Target volume per atom of Zr3TiSe2O6 (Pm) and the corresponding pressure

A volume per atom of 14.69 Å³, within 0.08 Å³, was sought for Zr3TiSe2O6 (Pm) by varying the pressure. All runs were performed with r2SCAN in VASP 6.6.1. Runs are restricted to the settings 0, 3, 6 and 12 GPa.

At 0 GPa, the first calculation yielded 15.18 Å³. The result up to this point was too high. This, together with the fact that pressure lowers the volume per atom, led to 6 GPa being calculated next, and 14.34 Å³ was obtained. A linear estimate from the last two runs places the target near 3.5 GPa. The run was made at 3 GPa, the closest setting available, and gave 14.71 Å³. The target of 14.69 Å³ was thus met within the tolerance, and no further runs were made.